## A search over crystals of three elements for a given effective electron mass

The task is to pick out, from 16 crystals of three elements, a crystal whose effective electron mass is 0.77 mₑ within 0.10 mₑ. Each candidate is calculated in turn with PBEsol, using GPAW 26.7.0. From earlier calculations, the band gap of each candidate is already known. Here they are:

```
candidate,structure,band gap (eV)
ZrTiO4,I-4m2,2.266
ZrTiO4,P2_12_12,2.781
Ag3PO3,R3c,1.237
Mg3BiH3,Pm-3m,0.879
ZnGeO2,Pm,1.661
Zn3Te2Se,C222_1,1.171
Al4Sb3As,P-43m,0.751
TiGeO4,Pmn2_1,1.628
Mg3SbP,P3m1,0.641
TiCO4,F-43m,3.504
MgSiAs2,Pna2_1,1.341
HfSnO3,cubic perovskite,1.698
Na3AsSe4,P-42_1c,0.368
LaAs3O8,Cm,1.954
Ca6TiO8,Fm-3m,3.526
NaInCl4,R-3m,1.741
```

The choice was guided by earlier results for crystals of three elements, where those with a larger band gap mostly had a larger effective electron mass.

First came Na3AsSe4. Its effective electron mass came out at 0.44 mₑ. The result lies below the target. The next candidate was Al4Sb3As, with a larger band gap of 0.751 eV, and it gave 0.17 mₑ. Against the rule of thumb, Al4Sb3As took the result further from the target. So the band gap is only part of the picture, and the search continues. Since the result is below the target, I moved to a larger band gap and took MgSiAs2 (1.341 eV), which gave 0.37 mₑ. Drawing a straight line through the last two results, the target should lie near a band gap of 2.521 eV. The closest remaining candidate is ZrTiO4 (I-4m2) (2.266 eV), which gave 0.73 mₑ. Since that is close enough to 0.77 mₑ, this crystal is the one the search was meant to find, and the search ends after four runs.